The search covers 11 crystals of four elements. Target: a mean nearest-neighbour distance of 1.91 Å, within 0.03 Å. Each candidate is calculated in turn, with PBEsol in SIESTA. The table below gives the known mean atomic mass of each candidate.

| candidate | mean atomic mass (u) |
|---|---|
| HfTiV2O8 (P2) | 38.02 |
| Zr2HfTiO8 (I-4) | 44.73 |
| YScNi2Bi2 (P-4m2) | 111.53 |
| BaCaHf2O6 (P4/mmm) | 63.04 |
| ZnHgTeS (P3m1) | 106.41 |
| Ti2V2Si3Ge (Pm) | 44.31 |
| Ba2SrTi3O9 (Cmmm) | 43.32 |
| Mg2ZnCdTe4 (Cm) | 92.10 |
| LaPt2GePb (Pmm2) | 161.78 |
| W2SiGeO8 (P3m1) | 49.70 |
| Al5Sb2AsN2 (C2) | 48.14 |

Earlier results cover crystals of four elements. In these, the mean nearest-neighbour distance is mostly larger where the mean atomic mass is higher. The search uses this as a guide.

Candidate one is ZnHgTeS. Result: 2.47 Å. That is too high. The next candidate has a lower mean atomic mass: Ba2SrTi3O9, at 43.32 u. It gives 2.13 Å. The result is too high. Next is HfTiV2O8, with a lower mean atomic mass (38.02 u). It gives 1.92 Å. This is the crystal that was looked for. The search took three runs.